Identification of a crystal with a prescribed minimum direct gap among crystals that contain sulfur

Which of 11 crystals that contain sulfur has a minimum direct gap of 2.97 eV, to within 0.10 eV, is determined by calculating one candidate after another with HSE06 in the unnamed code. The structures used here were obtained from a previous relaxation with PBEsol.

The table below summarizes the mean atomic mass of each candidate, which does not need to be calculated.

| candidate | structure | mean atomic mass (u) |
|---|---|---|
| Sr6CSN2 | P4/mmm | 59.8 |
| NaBiS2 | P-6m2 | 74.0 |
| CsCu3S2 | C2/m | 64.6 |
| Li12Au4SO11 | Amm2 | 38.5 |
| Y2S3 | P-3m1 | 54.8 |
| Zn6Te3SeS2 | P31m | 76.5 |
| HfTi3S8 | Cm | 48.2 |
| Zn2Cd2TeS3 | P3m1 | 72.4 |
| ZnS | R3m | 48.7 |
| Hg3SeS2 | Cm | 124.1 |
| LaSc2S4Cl | P4/mmm | 49.1 |

In earlier results for crystals that contain sulfur, the mean atomic mass and the minimum direct gap mostly change in opposite directions. This relation, limited to crystals that contain sulfur, served as a guide in the search.

1. Starting with NaBiS2, a value of 2.50 eV is obtained.
2. A crystal with a lower mean atomic mass is required because the result lies below the target. CsCu3S2, with a mean atomic mass of 64.6 u, is calculated next and gives 1.80 eV.
3. Against the expected tendency, CsCu3S2 gives a value further from the target, so the mean atomic mass cannot be the sole criterion. Further calculations are performed. As the value falls short of the target, a candidate with a lower mean atomic mass is chosen, namely HfTi3S8 (48.2 u), which yields 1.40 eV.
4. For HfTi3S8, the deviation from the target increased rather than decreased, indicating that the mean atomic mass does not fully account for the result. The search proceeds nonetheless. Since the value is too low, the search moves to a lower mean atomic mass. For Li12Au4SO11, with 38.5 u, 3.02 eV is obtained.

This is within the tolerance of the target, 2.97 eV, and this crystal is therefore identified as the one sought. The search ended after four runs.